To find out at which biaxial strain in its plane the minimum direct gap of AlGaIn4Te3Se3 (single layer) equals 2.320 eV within 0.030 eV, a series of r2SCAN runs was made in GPAW 26.7.0. The available runs cover -1.5, -0.75, 0, +0.75 and +1.5 %, and nothing in between or beyond.

At 0 %, the first result is 2.013 eV.

Too low so far. To see which way the value moves, we add a run at +1.5 %, which gives 1.726 eV.

A straight line through the last two runs reaches the target at about -1.60 %. The nearest available setting is -1.5 %, which gives 2.318 eV.

That is within the tolerance, so the search stops here.